Selecting from crystals of space group I4/mmm by density

Target density 2.9 g/cm³, tolerance 0.3 g/cm³, among 8 crystals of space group I4/mmm. Calculations one candidate at a time, PBEsol in the unnamed code. The table gives the known mean atomic mass of each candidate.

| candidate | mean atomic mass (u) |
|---|---|
| CaFe2As2 | 60 |
| La2Ga4Cu | 89 |
| Cu3O2 | 45 |
| In | 115 |
| Ba2Os | 155 |
| BeC2 | 11 |
| Ta3Cu | 152 |
| Li | 7 |

Earlier results for crystals of space group I4/mmm show that a higher mean atomic mass mostly goes with a higher density. This guides the choice of the next candidate.

The first candidate, Ta3Cu, gives 15.4 g/cm³. A lower mean atomic mass should lower the result. Candidate Li (7 u) gives 0.6 g/cm³. The last two results, joined by a straight line, place the target near a mean atomic mass of 30 u. Of the remaining candidates, Cu3O2 (45 u) is closest. Result 6.5 g/cm³. Linear estimate from the last two results: mean atomic mass about 22 u. Closest remaining candidate BeC2 (11 u) gives 1.8 g/cm³. Search ended without a match after four runs. From the results so far and the search rule, the wanted crystal should have a mean atomic mass between 11 u and 45 u, but no untried candidate falls in that range. Closest result: BeC2, at 1.8 g/cm³.